Among 16 films with (100) faces that contain sulfur, one with an ionisation energy of 5.996 eV, within 0.050 eV, is sought. The ionisation energy is calculated for one candidate after another with r2SCAN in GPAW.

The table below lists the band gap of the candidates as known from earlier calculations.

| candidate | crystal structure | film | band gap (eV) |
|---|---|---|---|
| Cu2GeTeS2(100) | Imm2 | 7.8 Å | 0.53 |
| Ga2SeS(100) | Pmn2_1 | 9.3 Å | 1.43 |
| Cd5SeS4(100) | Imm2 | 8.3 Å | 1.99 |
| CsCSN(100) | Pnma | 15.9 Å | 4.83 |
| BaZrS3(100) | Pnma | 7.1 Å | 1.98 |
| GaInS3(100) | C2/m | 8.0 Å | 1.95 |
| Zn2CdS3(100) | Cmc2_1 | 17.8 Å | 2.54 |
| TlS(100) | I4/mcm | 7.7 Å | 1.69 |
| Mg2SeS(100) | Pmmn | 5.6 Å | 1.01 |
| CdHgS2(100) | Pmn2_1 | 12.7 Å | 1.46 |
| Pb4Te3S(100) | C2/m | 7.3 Å | 0.34 |
| ZrSO(100) | P4/nmm | 9.0 Å | 1.94 |
| Cd5Se4S(100) | Immm | 7.9 Å | 0.46 |
| MgCd2S3(100) | Pmn2_1 | 4.1 Å | 2.94 |
| NaHS(100) | P2_1/m | 11.3 Å | 3.61 |
| CdHg4S5(100) | Imm2 | 8.3 Å | 1.20 |

Among films with (100) faces that contain sulfur, a higher ionisation energy is mostly seen where the band gap is larger, according to earlier results. This guides the selection.

The first candidate is Cd5SeS4(100), for which an ionisation energy of 6.199 eV is obtained.

The value lies above the target. The next candidate, TlS(100), has a smaller band gap (1.69 eV) and yields 6.045 eV.

This crystal matches the target of 5.996 eV, and the search is stopped.